A prescribed mean nearest-neighbour distance for Sr2TiSnO6 (P4/mmm) and the pressure required to reach it

The aim is to find the pressure that brings the mean nearest-neighbour distance of Sr2TiSnO6 (P4/mmm) to 2.06 Å, within 0.01 Å. This is done by a sequence of calculations with LDA in VASP 6.6.1. The settings open to calculation are restricted to 0, 4, 8 and 16 GPa.

The first run, at 0 GPa, gives 2.11 Å. Because the current result is too high and pressure usually brings the atoms closer together, the search proceeds to 4 GPa. The value found there is 2.10 Å. A straight line through the last two runs reaches the target at about 20.0 GPa. The nearest available setting is 16 GPa, which gives 2.06 Å. This value lies within the tolerance of the target, so the search is concluded after three runs.